Task: find the strain along [100] under uniaxial stress at which RuB2 (Pmmn) has a maximum zone-centre phonon frequency without LO shift of 818.5 cm⁻¹ ± 1.0 cm⁻¹, using PET-MAD-S 1.6 in UPET 0.3.1. Only -2.4, -1.6, -0.8 and 0 % are available as settings for the runs.

The run at -0.8 % comes first and returns 809.6 cm⁻¹.

That is too low, and one run does not show which way to go, so a second run follows at 0 %: 801.6 cm⁻¹.

A linear estimate based on the last two runs gives about -1.69 %. The closest setting available is -1.6 %, with 818.4 cm⁻¹.

The result is close enough to 818.5 cm⁻¹, and the search ends here.